The aim is to find the biaxial strain in the (001) plane at which the density of Al2In3Sb3As2 (Imm2) reaches 5.01 g/cm³ within 0.01 g/cm³. Each run uses MACE-MPA-0 in MACE. Only the settings -2.25, -1.5, -0.75 and 0 % are available for calculation.

Run 1 is at −2.25 % and gives 5.04 g/cm³. The last result was too high. The relevant physical fact is that stretching a crystal usually lowers its density. Accordingly, −0.75 % was chosen next. This run gave 4.98 g/cm³. A linear estimate gives about −1.50 %. The nearest setting that can be used is −1.5 %. It gives 5.01 g/cm³. This result matches the target of 5.01 g/cm³ within the tolerance. The search ends here, after three runs.